## IrTe2 (CdI2 type): share of Ir replaced by Nb required for a given density of states near the Fermi level

Calculations with PBE in CP2K are used to find the share of Ir replaced by Nb at which the density of states near the Fermi level of IrTe2 (CdI2 type) equals 0.370 states/eV per atom to within 0.009 states/eV per atom. Prior to these calculations, all structures had been relaxed with PBE+D3(BJ). The available settings are limited to 0, 11.11, 16.67 and 25 %, and no runs are possible in between.

Starting at 11.11 %, the result is 0.465 states/eV per atom.
The value exceeds the target. To establish which way to go, a run at 0 % follows. It gives 0.540 states/eV per atom.
A straight line through the last two runs reaches the target at about 25.2 %. The nearest available setting, 25 %, gives 0.369 states/eV per atom.
This agrees with the target within tolerance, which ends the search.